I wanted to find the share of P replaced by Bi at which GaP (zinc blende) had a lattice parameter a of 5.405 Å, to within 0.005 Å, and ran LDA calculations in CP2K to find it. Runs were possible at 0, 3.7, 6.25 and 12.5 % and at no other settings.

Starting at 3.7 %, I got 5.433 Å. This was too high. With only one result I could not tell which way to move, so the second run was at 12.5 %, giving 5.508 Å.

Drawing a straight line through the last two results put the target at roughly 0.4 %, so I ran the closest available setting, 0 %. It gave 5.403 Å. Since that was close enough to 5.405 Å, no further runs were needed.